The task is to find the strain along [001] under uniaxial stress at which InSb (Pmna) has a uniaxial stress of 1.983 GPa, to within 0.300 GPa. Each run uses PBEsol in the unnamed code. Runs can only be done at -3, -1.5, +1.5 and +3 %. Nothing in between is available.

At +1.5 %, the first calculation yields 1.344 GPa. So far the result is too low. It is known that more stretching needs more tensile stress. This points to +3 % as the next setting, and it gives 2.094 GPa. This lies within the tolerance, and the search ends. Between the runs, interpolation gives about +2.78 % as the point of exactly 1.983 GPa.